## A crystal with a set effective hole mass among crystals of three elements

13 crystals of three elements are candidates. Target effective hole mass: 0.56 mₑ, within 0.10 mₑ. Each is calculated in turn with PBEsol in SIESTA 5.4.2.

Each candidate already has a calculated band gap, listed below.

\begin{tabular}{lrr}
\hline
candidate & structure & band gap (eV) \\
\hline
K2Na3Cl5 & I4/mmm & 4.890 \\
ZnGa2S4 & spinel & 1.311 \\
NbCu3Se4 & P-43m & 1.365 \\
Hf3Si3N8 & P-6 & 2.185 \\
Zr4SeO7 & Pmm2 & 1.149 \\
Sc5GaN6 & P-6m2 & 0.914 \\
AlIn3P4 & Cm & 1.178 \\
LiH2N & I-4 & 3.175 \\
Ba4TeSe3 & Pm-3m & 2.076 \\
GaCuS2 & R-3m & 0.524 \\
CaZn5O6 & P3m1 & 0.996 \\
La5YO9 & Cm & 3.754 \\
Ti3GeO8 & P2/m & 1.507 \\
\hline
\end{tabular}

Earlier results for crystals of three elements show that those with a larger band gap mostly have a larger effective hole mass. This guides the choice.

1. K2Na3Cl5 first: 2.15 mₑ.
2. This is too high, so a crystal with a smaller band gap is taken next: LiH2N, whose band gap is 3.175 eV. It gives 3.88 mₑ.
3. The result for LiH2N goes the wrong way. Band gap does not decide everything. Search goes on. To bring the result down, GaCuS2 was tried, having a smaller band gap of 0.524 eV. It gives 0.60 mₑ.

That meets the target. The search ends with this crystal after three runs.